From 9 crystals that contain ruthenium, a crystal is to be identified whose net spin moment per atom is 0.090 μB, within 0.020 μB. The net spin moment per atom is obtained one candidate at a time from PBE calculations in FLEUR. Earlier calculations provide the density of states near the Fermi level for every candidate, as shown below.

| candidate | DOS within 0.2 eV of the Fermi level (states/eV per atom) |
|---|---|
| Co7Ru (Cmm2) | 1.229 |
| Fe2RuBiO6 (R3) | 0.544 |
| Al2Cu3Ru3 (R-3m) | 0.705 |
| NbRuO4 (Cmmm) | 0.570 |
| Zr2VRu3Si3 (Amm2) | 0.626 |
| Al5CoNi3Ru (Amm2) | 0.463 |
| Ni3Ru (R-3m) | 1.698 |
| AlCdCoRu (P4mm) | 1.004 |
| CoNiRu2 (P4/mmm) | 1.492 |

Earlier results for crystals that contain ruthenium show that those with a higher density of states near the Fermi level mostly have a larger net spin moment per atom. This guides the choice of candidates.

The search begins with Co7Ru. Its net spin moment per atom is calculated to be 1.335 μB. To lower the result, the search moves to a lower density of states near the Fermi level: Al5CoNi3Ru, with 0.463 states/eV per atom, gives 0.091 μB. The result matches the target of 0.090 μB within the tolerance, so this crystal is the one looked for, found after two runs.